Finding the biaxial strain in the (001) plane that gives Si (Ia-3) a chosen density

In this search, the setting that changes is the biaxial strain in the (001) plane, and the goal is a density of 2.56 g/cm³ for Si (Ia-3), within 0.01 g/cm³. All runs use PBE in VASP 6.6.1. Only the following settings can be computed: -2, -1, 0, +1 and +2 %.

The first run, at 0 %, gives 2.53 g/cm³. It is known that stretching a crystal usually lowers its density. Because the result obtained so far is too low, the next run uses −1 %, and it yields 2.56 g/cm³. This is close enough to the target of 2.56 g/cm³, so the search stops after two runs.